This section determines the biaxial strain in the (010) plane that brings the in-plane stress of Si3GeSn4 (Pmm2) to 1.26 GPa, to within 0.30 GPa, using PBEsol as implemented in GPAW 26.7.0. Calculations are available only at the settings -2.4, -1.2, +1.2 and +2.4 %.

At +2.4 %, the first calculation yields 2.58 GPa. The value so far is too high. Since more stretching needs more tensile stress, the next run used −1.2 %, which gave −1.35 GPa.

From the last two runs, a linear estimate puts the target at roughly +1.2 %. At +1.2 %, the nearest setting available, the result is 1.36 GPa. This is close enough to the target of 1.26 GPa, and the search stops.